At which biaxial strain in the (0001) plane does MoSeS (P-3m1) attain a mean nearest-neighbour distance of 2.486 Å, within 0.001 Å? The question was addressed by a series of rev-vdW-DF2 calculations in VASP. Runs can be carried out at -1.6, -0.8, 0, +0.8 and +1.6 % and at no other settings.

The first setting tested was 0 %, giving 2.475 Å. It is known that stretching a crystal usually moves its atoms apart. Because the current value is too low, +0.8 % was chosen next, and it yielded 2.481 Å. Joining the last two results by a straight line puts the target at roughly +1.47 %. At +1.6 %, the nearest available setting, the result was 2.487 Å. This lies within the tolerance, and the search was completed.